Among 12 crystals that contain calcium, the aim was to find one with a volume per atom of 13.9 Å³ within 0.8 Å³. The volume per atom was calculated for one candidate at a time with PBE in GPAW 26.7.0. The search was guided by the known mean atomic mass of each candidate, given in the table below.

| candidate | mean atomic mass (u) |
|---|---|
| SrCa2MgSi2 (Pmc2_1) | 41.4 |
| CaSnO3 (I4/mcm) | 41.4 |
| SrCa2MgSn2 (Pmn2_1) | 71.6 |
| CaLiAs (P-62m) | 40.6 |
| CaZn2As2 (P-3m1) | 64.1 |
| CaZrTe3 (P6_3/mmc) | 102.8 |
| CaF2 (P4/mmm) | 26.0 |
| Ca4Li4SbAs2P (Fmm2) | 40.9 |
| Ca2ZrVS6 (P-3m1) | 41.5 |
| CaFePbBiO6 (F-43m) | 60.8 |
| Ca2AgGe (P4/mmm) | 65.2 |
| Ca2GaCuSe4 (I-42m) | 66.2 |

Earlier results for crystals that contain calcium showed that those with a higher mean atomic mass mostly had a larger volume per atom. This guided the choice of candidates. The initial candidate, Ca4Li4SbAs2P, gave a volume per atom of 22.5 Å³. Since the value exceeded the target, the next candidate had a lower mean atomic mass. This was CaF2 (26.0 u), which gave 14.2 Å³. With this result, the crystal that was looked for had been found.